Among 8 crystals of three elements, we look for a shear modulus of 70.24 GPa, within 4.00 GPa. Calculations with PET-OMat-S in UPET 0.3.1 handle one candidate at a time.

For each candidate, the volume per atom comes from earlier calculations. They are listed below.

| candidate | structure | volume per atom (Å³) |
|---|---|---|
| Ta2CrN3 | P-6 | 10.688 |
| TlIr2Pb2 | P-3m1 | 22.604 |
| ZnNiPt2 | C2/m | 14.074 |
| TaNbO4 | I4_1md | 12.192 |
| ScAlBi2 | R3m | 36.037 |
| Ga2CS | R3m | 16.453 |
| Co3RhRu | Cm | 11.967 |
| NiMoO4 | Cmcm | 13.219 |

Among crystals of three elements, a larger volume per atom usually goes with a lower shear modulus. The search uses this as a guide.

First up is TlIr2Pb2, with a result of 19.83 GPa. The result falls short. We turn to a crystal with a smaller volume per atom: TaNbO4, at 12.192 Å³. Its result is 103.84 GPa. Drawing a straight line through the last two results suggests a volume per atom of about 16.356 Å³. Next is Ga2CS, which comes nearest with 16.453 Å³. It returns 52.75 GPa. A straight line through the last two results puts the target at a volume per atom of about 14.994 Å³. Of the candidates left, ZnNiPt2 comes nearest, at 14.074 Å³. It gives 68.11 GPa. It lies within the tolerance, so this is the crystal that was sought. The search took four runs.